# Lattice parameter a of MgO (rock salt) as a function of pressure

For MgO (rock salt), the lattice parameter a is to be brought to 4.17 Å within 0.01 Å by choosing the pressure. Runs use PBEsol in VASP. Runs are possible only at 0, 5, 10 and 20 GPa.

The search begins at 0 GPa, which gives 4.21 Å. So far the result is too high. It is known that pressure usually shortens the lattice parameters. The search therefore moves to 10 GPa, which gives 4.13 Å.

A straight line through the last two runs reaches the target at about 5.0 GPa. The nearest available setting, 5 GPa, gives 4.17 Å. That meets the target of 4.17 Å within the tolerance, so no further runs are needed.